At which pressure does the Drude plasma energy of Au (fcc) come to 9.11 eV, within 0.02 eV? We answer this with calculations using PBE+D3 in VASP. The setup permits runs at 0, 2, 4 and 8 GPa. No intermediate or further settings enter the calculation.

At 0 GPa, the first calculation yields 8.94 eV. The value from the first run is too low. That run used an extreme setting, so the search moves to the one side left open and tries 4 GPa. The result is 9.05 eV. Drawing a straight line through the last two results, we expect the target at about 6.2 GPa. The run at 8 GPa, the nearest setting, yields 9.14 eV. No setting meets the tolerance. The results for 4 GPa and 8 GPa, which are neighbours, bracket the target of 9.11 eV. We report 8 GPa, with 9.14 eV, as the closest, and linear interpolation places the target near 6.7 GPa.